## CuPt (R-3m): mean nearest-neighbour distance against biaxial strain in the (0001) plane

Question: at which biaxial strain in the (0001) plane does the mean nearest-neighbour distance of CuPt (R-3m) reach 2.6200 Å, within 0.0006 Å? We answer this with PBEsol calculations in the unnamed code. Only the settings 0, +1, +2 and +3 % are available for runs.

The first run, at 0 %, gives 2.6296 Å.

The opening run used one end of the settings. Its value is above what we want. Only the settings on one side can help now. With +2 %, the result is 2.6204 Å.

That is within the tolerance of the target. The search ends here.